The question here is which of 14 crystals that contain nitrogen has a mean nearest-neighbour distance of 2.284 Å, within 0.030 Å. We calculate the mean nearest-neighbour distance one candidate at a time, with PBE in VASP.

To guide the choice, here is the known mean atomic mass of each candidate.

```
candidate  structure  mean atomic mass (u)
InBN2          I-42d                  38.4
GaAl3N4         Pmm2                  25.8
YAl4BN6         P3m1                  24.3
Zr6CN5         P-3m1                  52.4
B8PN7             Cm                  13.5
Nb2N           P-31m                  66.6
GaAlN2          R-3m                  31.2
AlGaAsN       P222_1                  46.4
Zr2HfTiN4     P4/mmm                  58.1
WMo3N4          P2/m                  66.0
AlIn6N7         C2/m                  58.1
Zr2PN           R-3m                  56.9
Mg2Mn6CN      P4/mmm                  40.4
Li3Ag3AsN       P3m1                  54.2
```

For crystals that contain nitrogen, earlier calculations suggest that mean atomic mass and mean nearest-neighbour distance tend to rise together. The choice of the next candidate follows this trend.

We start with Mg2Mn6CN, which gives 2.080 Å.

That is too low, so we move to a crystal with a higher mean atomic mass: Li3Ag3AsN, at 54.2 u. It gives 2.406 Å.

Going by a straight line through the last two points, the target should sit at a mean atomic mass of about 49.0 u. The best match still available is AlGaAsN, with 46.4 u. Its result is 2.116 Å.

A linear estimate from the last two results points to a mean atomic mass of roughly 50.9 u. We take Zr6CN5, at 52.4 u the nearest one left, and obtain 2.300 Å.

This crystal meets the target within the tolerance. The search took four runs in total.